We search 11 crystals of four elements for a Young's modulus of 65 GPa, allowing 4 GPa. The candidates are calculated one after another with WC, using SIESTA.

For each candidate the mean nearest-neighbour distance is already known from earlier calculations:

| candidate | structure | mean nearest-neighbour distance (Å) |
|---|---|---|
| ZnAlPSe | R3m | 2.38 |
| Zn4TeSe2S | Pmm2 | 2.42 |
| MgZn2CdO4 | I-42m | 2.01 |
| NaLiCu2Se2 | P4mm | 2.64 |
| CdHgSeS | P3m1 | 2.57 |
| TiZn2PbO6 | R3 | 1.97 |
| ZnAlSbSe | R3m | 2.53 |
| Cs2AuBiBr6 | P4/mmm | 3.00 |
| ZnCu2SiS4 | I-4 | 2.21 |
| Ca6SbAsN2 | Fm-3m | 2.58 |
| Na2YTe2F | Cmmm | 2.71 |

For crystals of four elements, earlier results show that mean nearest-neighbour distance and Young's modulus mostly move in opposite directions: a larger mean nearest-neighbour distance usually means a lower Young's modulus. The choice follows from this. For the first candidate, MgZn2CdO4, the calculation gives 85 GPa. The value exceeds the target, which points to a crystal with a larger mean nearest-neighbour distance. ZnCu2SiS4 has 2.21 Å, and its calculation gives 95 GPa. With ZnCu2SiS4, the value moved away from the target instead of towards it. This shows that the mean nearest-neighbour distance does not settle the matter alone, and the search continues. Since the value is too high, we choose Zn4TeSe2S, whose mean nearest-neighbour distance is larger, at 2.42 Å. Its result is 66 GPa. No further crystals need to be checked, since this one is within the tolerance of the target.